The mean nearest-neighbour distance of WO2 (P4_2/mnm) depends on the biaxial strain in the (001) plane. The setting at which it reaches 1.9340 Å, within 0.0040 Å, is located here by calculations with PBEsol in VASP 6.6.1. The available settings are restricted to -2.4, -1.2, 0, +1.2 and +2.4 %, and no intermediate values can be computed.

The initial run is made at 0 %. It gives 1.9689 Å. At this stage the result is too high. It is known that stretching a crystal usually moves its atoms apart, and the search therefore moves to −1.2 %, where the value is 1.9506 Å. According to a straight line through the last two points, the target lies at about −2.3 %. Of the available settings, −2.4 % is nearest. It yields 1.9352 Å. This result agrees with the target of 1.9340 Å within the tolerance, and the search ends after three runs.